A target volume per atom among crystals that contain gallium

The task: find one of 13 crystals that contain gallium whose volume per atom is 10.9 Å³, within 0.7 Å³. We calculate candidates one by one with LDA in CP2K 2026.2. We already know the mean atomic mass for each candidate:

```json
[
  {"candidate": "GaInTe3 (Cmc2_1)", "mean atomic mass (u)": 113.47},
  {"candidate": "GaIn2Sb3 (I-4m2)", "mean atomic mass (u)": 110.77},
  {"candidate": "GaIn3Se4 (P3m1)", "mean atomic mass (u)": 91.26},
  {"candidate": "GaB3As2N2 (Pmm2)", "mean atomic mass (u)": 35.00},
  {"candidate": "GaBAsP (R3m)", "mean atomic mass (u)": 46.61},
  {"candidate": "Al2GaN3 (I-4m2)", "mean atomic mass (u)": 27.62},
  {"candidate": "AlGa3In2P6 (Cm)", "mean atomic mass (u)": 54.30},
  {"candidate": "GaSe (P-6m2)", "mean atomic mass (u)": 74.35},
  {"candidate": "Ga5InSb3N3 (Cm)", "mean atomic mass (u)": 72.56},
  {"candidate": "GaInTeSe (Pm)", "mean atomic mass (u)": 97.78},
  {"candidate": "GaSi (I-4m2)", "mean atomic mass (u)": 48.90},
  {"candidate": "GaGe2BiTe5 (R3m)", "mean atomic mass (u)": 118.00},
  {"candidate": "GaB3As4 (P-43m)", "mean atomic mass (u)": 50.23}
]
```

Among crystals that contain gallium, a higher mean atomic mass mostly goes with a larger volume per atom, as earlier results show. This guides our next pick. We start with GaInTeSe. The result is 28.7 Å³. Above the target. Next comes GaB3As2N2, with a lower mean atomic mass of 35.00 u. It gives 13.2 Å³. The result lies above the target. The next candidate needs a lower mean atomic mass. We take Al2GaN3 (27.62 u) and get 10.5 Å³. This is the crystal we are looking for, so the search ends.